### Finding a crystal with a wanted density of states near the Fermi level among crystals of space group Pm

The question here is which of 10 crystals of space group Pm has a density of states near the Fermi level of 0.519 states/eV per atom, within 0.010 states/eV per atom. The density of states near the Fermi level is calculated one candidate at a time with r2SCAN+rVV10 in VASP 6.6.1. For the relaxation of the crystal structures, PBE+D3(BJ) was used, a different method from the one behind these values.

The mean atomic mass of each candidate is already known and is listed in the table below.

```json
[
  {"candidate": "ReMoS4", "mean atomic mass (u)": 68},
  {"candidate": "ZrHfTe2Se2", "mean atomic mass (u)": 114},
  {"candidate": "TaWSe2S2", "mean atomic mass (u)": 98},
  {"candidate": "HfSnP2Br2", "mean atomic mass (u)": 86},
  {"candidate": "VBiAs2Cl2", "mean atomic mass (u)": 80},
  {"candidate": "ZrSnSe2S2", "mean atomic mass (u)": 72},
  {"candidate": "VGaSe2S2", "mean atomic mass (u)": 57},
  {"candidate": "TiMoS4", "mean atomic mass (u)": 45},
  {"candidate": "ZrPtTe2Se2", "mean atomic mass (u)": 117},
  {"candidate": "SiSnTe2S2", "mean atomic mass (u)": 78}
]
```

For crystals of space group Pm, previous calculations suggest that a higher mean atomic mass usually goes together with a smaller value of the density of states near the Fermi level. The search made use of this trend.

VBiAs2Cl2 is calculated first, with a result of 0.216 states/eV per atom.

Since the result is below the target, a crystal with a lower mean atomic mass is chosen next. This is TiMoS4, whose mean atomic mass is 45 u, and it gives 0.519 states/eV per atom.

The result is within the tolerance, which means this crystal is the answer, found after two runs.